This record addresses the following question: at which biaxial strain in the (001) plane does the mean nearest-neighbour distance of Si2Ge2Sn (Cm) reach 2.444 Å, within 0.001 Å? The answer is determined by calculations with PBEsol in SIESTA 5.4.2. Calculations are available only at the following settings: 0, +0.5, +1 and +1.5 %.

At +1.5 %, the initial calculation yields 2.454 Å. As stretching a crystal usually moves its atoms apart, and the value obtained so far was too high, the search continued with +1 %. The result was 2.450 Å. The previous step approached the target without reaching it. A run further on, at +0.5 %, yields 2.445 Å. The search therefore ends, having required three runs in total.

For reference, every run described above is collected in the table below, in chronological order.

| strain (%) | mean nearest-neighbour distance (Å) |
|---|---|
| 1.5 | 2.454 |
| 1 | 2.450 |
| 0.5 | 2.445 |